### Share of Hg replaced by Zn required for a given mean nearest-neighbour distance in CdHg3S4 (P-43m)

The aim is the share of Hg replaced by Zn giving CdHg3S4 (P-43m) a mean nearest-neighbour distance of 2.406 Å, within 0.007 Å, found by MACE-MPA-0 calculations in MACE. The runs are restricted to 0, 33.3, 66.7 and 100 %.

The first run, at 33.3 %, gives 2.458 Å.

The result exceeds the target, and a single run fixes no direction, so a trial at 100 % is made, giving 2.394 Å.

The target lies between the results at 33.3 % and 100 %, so 66.7 % is tried next, giving 2.427 Å.

Neither 66.7 % nor 100 %, adjacent among the available settings, gives a result within the tolerance of the target value, although the target of 2.406 Å lies between them. The best available is 100 %, at 2.394 Å. The straight line joining the two results meets the target at about 88 %.

All runs are summarized below in the order in which they were carried out.

```
share replaced (%),mean nearest-neighbour distance (Å)
33.3,2.458
100,2.394
66.7,2.427
```